## Selecting from crystals of space group P4/mmm that contain nitrogen by elastic constant C13

The aim is to find, among 8 crystals of space group P4/mmm that contain nitrogen, a crystal whose elastic constant C13 is 133 GPa to within 5 GPa. Candidates are calculated one after another using PET-OMat-S in UPET 0.3.1. The table below lists the volume per atom of each candidate, taken from previous calculations.

```
candidate	volume per atom (Å³)
Sr6SbPN2	27.36
Mn6Cd2CN	12.83
VWN2	9.67
Mg6SbPN2	15.73
GaInN2	11.61
TiNb3CN3	10.83
Mn6Co2CN	10.94
Ca6SbPN2	22.11
```

Earlier results for crystals of space group P4/mmm that contain nitrogen show that those with a larger volume per atom mostly have a lower elastic constant C13. This relation guides the choice of the next candidate.

The first candidate is Ca6SbPN2, with an elastic constant C13 of 21 GPa.

Being too low, the last result points to a smaller volume per atom. TiNb3CN3, with 10.83 Å³, is calculated next and gives 135 GPa.

This candidate satisfies the target within the tolerance, which completes the search after two runs.